## Finding the biaxial strain in the (10-10) plane that gives SiO2 (P6_222) a chosen minimum direct gap

Here we search for the biaxial strain in the (10-10) plane that brings the minimum direct gap of SiO2 (P6_222) to 5.61 eV, to within 0.01 eV. Each trial is a calculation with PBEsol in Quantum ESPRESSO 7.5. Only -0.75, 0, +0.75 and +1.5 % are available as settings for the runs, and any answer must be chosen from among them.

The first run is made at 0 % and gives a value of 5.75 eV.
That lies above the target, and one run alone cannot tell us the direction. A second run at −0.75 % gives 5.79 eV.
The direction of the last step was wrong, so we switch to the other side with a run at +0.75 %. This yields 5.69 eV.
Using a straight line through the last two points, we estimate that the target lies at about +1.95 %. The run at +1.5 %, the nearest available setting, yields 5.62 eV.
This is close enough to 5.61 eV to count as a match, so no further runs are needed. In total we made four runs.